To determine the strain along [100] under uniaxial stress that gives LaSO (Cmce) a uniaxial stress of 0.99 GPa (within 0.20 GPa), I performed calculations with PBEsol in the unnamed code. Calculations are available only at the following settings: -1.5, -0.75, +0.75 and +1.5 %.

The run at +1.5 %, with which I began, gives 1.69 GPa.

It is known that more stretching needs more tensile stress. With the current value too high, this points me towards +0.75 %, where the result is 0.85 GPa.

This meets the target of 0.99 GPa within the tolerance, which concludes the search.